Here the question is which of 12 crystals of space group C222 that contain oxygen reaches a lattice parameter b of 8.206 Å, give or take 0.070 Å. The lattice parameter b is computed for one candidate at a time, with PBEsol in GPAW.

The following table lists the candidates together with their known mean atomic mass.

```
candidate	mean atomic mass (u)
Zr2HfSiO8	43
TiGe2O6	32
ZrGe2O6	37
Zr2HfSnO8	51
TiSi2O6	22
ZrGe3O8	36
HfTa2VO8	60
Zr2HfGeO8	47
TiSn2O6	42
Ge2SnO6	40
Ti2CO6	23
GeC2O6	21
```

Earlier results for crystals of space group C222 that contain oxygen show that those with a higher mean atomic mass mostly have a larger lattice parameter b, and we use this to guide the choice.

Starting with Ge2SnO6, we obtain 9.810 Å.

Since the result is above the target, the next candidate should have a lower mean atomic mass. We choose GeC2O6 (21 u), which gives 8.217 Å.

That is within the tolerance, so the search ends with this crystal.